The question is at which strain along [0001] under uniaxial stress the volume per atom of LaYAl2O6 (R32) reaches 10.75 Å³, within 0.01 Å³. I answered it with MACE-MPA-0 calculations in MACE. Runs are only possible at -3, -2, -1 and 0 %, so I'll stick to those.

At 0 % the first calculation gives 10.82 Å³. At this point the value is too high. Since stretching a crystal usually gives it more volume, I moved to -2 %, which gave 10.68 Å³. The straight line through the last two results hits the target around -1.0 %. The closest setting is -1 %, and that gives 10.75 Å³. Since this is within the tolerance, I ended the search here.

I've put every run from above into the table below, in chronological order.

```
strain (%)  volume per atom (Å³)
0                          10.82
-2                         10.68
-1                         10.75
```